### Selecting from crystals of space group P3m1 a crystal with a required maximum zone-centre phonon frequency without LO shift

The target is a maximum zone-centre phonon frequency without LO shift of 660.5 cm⁻¹, within 20.0 cm⁻¹, among 14 crystals of space group P3m1. Calculations with PET-OMat-S in UPET were done for one candidate at a time. Earlier calculations give the volume per atom for every candidate, as shown in the following table.

```
candidate	volume per atom (Å³)
Hg8Se3S5	28.40
MoSiC2	11.58
GaIn2As2N	22.80
Mg2ZnCdS4	23.12
MnZnPI	22.62
ZnSiP2	19.57
Ta3Nb5C8	11.70
EuGeP2	27.65
Ta2NbCo8Mo	12.49
MgCd2Se2S	21.82
CdCu2O3	13.22
MgCuO2	11.27
HfNbAlN3	10.52
AlGaSbAs	26.83
```

For crystals of space group P3m1, earlier results suggest that a larger volume per atom usually goes with a lower maximum zone-centre phonon frequency without LO shift. This trend helped to decide which candidate to try next.

The search started with MgCd2Se2S, giving a maximum zone-centre phonon frequency without LO shift of 260.8 cm⁻¹. As this is too low, a crystal with a smaller volume per atom was needed, and MgCuO2, at 11.27 Å³, gives 552.8 cm⁻¹. Since the result is too low, I moved to HfNbAlN3, whose volume per atom is smaller at 10.52 Å³, and this gives 651.8 cm⁻¹. The result is within the tolerance of the target, which means this is the crystal being looked for. The search took three runs.